Setting the maximum gap near the Fermi level of Al5GaAs6 (Pmm2): a search over share of As replaced by Se

Search over share of As replaced by Se for Al5GaAs6 (Pmm2). Goal: maximum gap near the Fermi level 0.91 eV ± 0.02 eV. Each run uses PBE in VASP. Runs are available only at 0, 4.17, 8.33 and 16.67 %.

The first run, at 0 %, gives 1.42 eV. Run one sat at the edge of the available settings and came out too high. With one side left to search, 8.33 % is next. Result: 1.07 eV.

The step was in the right direction but too small. At 16.67 %, further along, the result is 0.92 eV. The target was 0.91 eV. This result is within tolerance, and the search stops here.